Here the share of Si replaced by Ge is varied until the maximum zone-centre vibration frequency of Si3Sn (P3m1) comes to 457.0 cm⁻¹, allowing 10.0 cm⁻¹ either way. Each run is a PBEsol calculation in GPAW 26.7.0. Only the following settings can be run: 0, 33.3, 66.7 and 100 %.

The first calculation is at 33.3 % and yields 379.9 cm⁻¹. The result falls short of the target, but one point gives no direction. A run at 0 % gives 457.5 cm⁻¹. That counts as a match for the target, and the search is finished after two runs.